Tuning the density of Co2Ni3Si10 (I4/mmm) by biaxial strain in the (001) plane

The task in this entry is to find the biaxial strain in the (001) plane at which the density of Co2Ni3Si10 (I4/mmm) comes to 5.104 g/cm³, with a tolerance of 0.010 g/cm³. I use PBEsol in VASP. Calculations can be done at -4.5, -3, -1.5 and 0 % and at no other settings.

A first calculation at −3 % yields 5.130 g/cm³.

With the value too high at this point, I use the fact that stretching a crystal usually lowers its density. Accordingly I run −1.5 % next, which gives 5.068 g/cm³.

Since the settings −3 % and −1.5 % are adjacent and bracket 5.104 g/cm³ without either coming within the tolerance, no setting satisfies the target. I take −3 %, with 5.130 g/cm³, as the closest result. Linear interpolation between the two suggests about −2.4 %.